The task: find the pressure at which TaVN2 (P-6m2) has a lattice parameter c of 5.4623 Å, give or take 0.0030 Å. Each trial is a PET-MAD-S 1.6 calculation run in UPET. The available settings are limited to 0, 3, 6 and 12 GPa.

Our first try is at 0 GPa, and it comes out at 5.5258 Å. The current value is too high, and pressure usually shortens the lattice parameters. Both together point to 6 GPa as the next setting. Running it gives 5.4929 Å. Drawing a straight line through the last two points, we expect the target near 11.6 GPa. We run the closest setting, 12 GPa, and get 5.4620 Å. That is close enough to the target of 5.4623 Å, and we can stop.